To find the biaxial strain in the (100) plane that gives BiVO4 (I4_1/amd) an in-plane stress of 4.31 GPa (within 0.50 GPa), we ran a series of PBEsol calculations in VASP. For this question, the choice is limited to -1.6, -0.8, +0.8 and +1.6 %, since those are the only settings at which runs are possible.

We start at −0.8 %. This gives −2.41 GPa. At this point the result is too low. It is known that more stretching needs more tensile stress. Following that, the next run uses +0.8 %, and the value there is 2.19 GPa. A straight line through the last two runs reaches the target at about +1.54 %. The nearest available setting is +1.6 %, which gives 4.14 GPa. The target is met at +1.6 %, with 4.14 GPa.

Below is the complete list of runs, kept in the order in which they were done.

\begin{tabular}{lr}
\hline
strain (\%) & in-plane stress (GPa) \\
\hline
-0.8 & -2.41 \\
0.8 & 2.19 \\
1.6 & 4.14 \\
\hline
\end{tabular}